Target: a volume per atom of 14.6 Å³, within 0.4 Å³, among 15 crystals of space group Pnma. Candidates are run one by one with PBEsol in VASP. Known mean atomic masses of the candidates:

| candidate | mean atomic mass (u) |
|---|---|
| CaLiN | 20.3 |
| CuAsS | 56.8 |
| MgHfO3 | 50.2 |
| CoGe | 65.8 |
| CeSi | 84.1 |
| LiNiPO4 | 22.9 |
| RbPbBr3 | 106.5 |
| SrHgO2 | 80.1 |
| NaZnF3 | 29.1 |
| AgAuS | 112.3 |
| Pd2Ge | 95.2 |
| SrHfO3 | 62.8 |
| BaO2 | 56.4 |
| LiAgS | 49.0 |
| In2O3 | 55.5 |

Earlier results show a pattern for crystals of space group Pnma. Those with a higher mean atomic mass mostly also have a larger volume per atom, which guides the next pick.

1. In2O3 is run first and yields 11.9 Å³.
2. The result falls short, so the search moves to a higher mean atomic mass: CoGe (65.8 u) yields 12.7 Å³.
3. The last two results, on a straight line, call for a mean atomic mass near 90.3 u. Pd2Ge comes closest with 95.2 u and gives 14.9 Å³.

That matches the target of 14.6 Å³, so this is the crystal sought. The search ends after three runs.